# Solution: the strain along [11-20] under uniaxial stress needed for a given band gap of BeO (wurtzite)

At which strain along [11-20] under uniaxial stress does the band gap of BeO (wurtzite) reach 9.42 eV, within 0.01 eV? Calculations with HSE06@PBE in GPAW answer this. The geometry of each crystal was taken from a previous relaxation with PBEsol. Runs are possible at 0, +1, +2 and +3 % and at no other setting.

A first run is made at 0 %, and it gives 9.51 eV.

Next comes +1 %, which gives 9.42 eV. It is chosen because the first run, made at the extreme setting, gave a value that was too high, so only settings on the opposite side are left to try. This meets the target of 9.42 eV within the tolerance, and the search ends.